### Search among crystals of space group R3m for a target Young's modulus

This search looks among 10 crystals of space group R3m for a Young's modulus of 52.7 GPa, within 1.0 GPa, calculating one candidate at a time with GFN1-xTB in tblite 0.8.0.

For the candidates, earlier calculations provide the mean nearest-neighbour distance listed here.

| candidate | mean nearest-neighbour distance (Å) |
|---|---|
| Al3GaSbAs3 | 2.4443 |
| AlGa4As4N | 2.3355 |
| Al2Ga3As2P3 | 2.4218 |
| Ge3C | 2.1747 |
| In4AsP2N | 2.4595 |
| Al7As5P2 | 2.3967 |
| Al4Ga3As3P4 | 2.4073 |
| Al3Ga4InAs8 | 2.4430 |
| Ga7SbAs5P | 2.4937 |
| NbMoS4 | 2.4468 |

Guiding the choice here is a trend from earlier results for crystals of space group R3m, in which a larger mean nearest-neighbour distance mostly comes with a lower Young's modulus.

In4AsP2N is the first candidate. Its Young's modulus is 43.5 GPa. Since the result is too low, Al4Ga3As3P4 is chosen for its smaller mean nearest-neighbour distance (2.4073 Å). It gives 88.5 GPa. Using a straight line through the last two results, the target mean nearest-neighbour distance is about 2.4488 Å. Among the remaining candidates NbMoS4 is closest, at 2.4468 Å, and yields 52.6 GPa. The search is complete, since this crystal's result is within the tolerance.